At which biaxial strain in its plane does the mean nearest-neighbour distance of NiO (single layer) come to 1.96 Å, to within 0.01 Å? Calculations with PBE in CP2K 2026.2 are used to answer this. Calculations are available only at the following settings: -2, -1, 0, +1 and +2 %.

A first calculation at 0 % returns 1.92 Å. So far the result is too low. It is known that stretching a crystal usually moves its atoms apart. The search therefore moves to +1 %, which yields 1.94 Å.

A straight line through the last two runs reaches the target at about +2.0 %. The nearest available setting is +2 %, which gives 1.96 Å. This lies within the tolerance around the target of 1.96 Å, and the search ends after three runs.